For Ag2HgSiTe3O (Cm), we look for the share of Te replaced by Se at which the formation energy comes to -0.509 eV/atom within 0.010 eV/atom. All runs use r2SCAN and are done in VASP. Runs can be done at 0, 33.3, 66.7 and 100 %, but not at any setting in between or beyond.

At 100 %, the first result is -0.542 eV/atom. The value from the first run, taken at one end of the settings, is too low. Settings on one side are all that is left to try. Next comes 33.3 %, giving -0.442 eV/atom. A linear estimate from the last two runs points to about 78 %. We use 66.7 %, the nearest setting we can run, and obtain -0.485 eV/atom. The search ends without a match. The neighbouring settings 66.7 % and 100 % give results on either side of -0.509 eV/atom, and neither falls within the tolerance. Closest is 66.7 %, at -0.485 eV/atom. Drawing a straight line between them puts the target at roughly 81 %.